Here the aim is to find, among 11 crystals of space group P3m1 that contain sulfur, one with an elastic constant C12 of 31.56 GPa, within 0.60 GPa. The calculations use SevenNet-0 in SevenNet and cover one candidate at a time.

The table below lists the mean nearest-neighbour distance of each candidate. These values come from earlier calculations.

| candidate | mean nearest-neighbour distance (Å) |
|---|---|
| Mn3TeS2 | 2.486 |
| Mg3TeS2 | 2.522 |
| CdCu3S4 | 2.289 |
| Be3HgSeS3 | 2.200 |
| MgZn5Se3S3 | 2.418 |
| Mg3HgSe2S2 | 2.522 |
| MgHg5Se3S3 | 2.608 |
| ScAgS2 | 2.533 |
| Ca4As2S | 2.782 |
| MgCd5Se3S3 | 2.586 |
| Zn2SeS | 2.395 |

Among crystals of space group P3m1 that contain sulfur, the mean nearest-neighbour distance and the elastic constant C12 mostly move in opposite directions. So a larger mean nearest-neighbour distance points to a lower elastic constant C12. This guides the next choice.

The first calculation is for Mg3TeS2. Its elastic constant C12 is 33.11 GPa. The value is too high. So the search moves to a larger mean nearest-neighbour distance. The next candidate is ScAgS2 (2.533 Å), which gives 44.46 GPa. The result for ScAgS2 moved away from the target. This goes against the rule of thumb. So the mean nearest-neighbour distance is not all that counts. The search goes on. Since we are above the target, we move to a larger mean nearest-neighbour distance and try Ca4As2S, with a mean nearest-neighbour distance of 2.782 Å. This gives 31.34 GPa. That matches the target. No further crystal needs to be checked.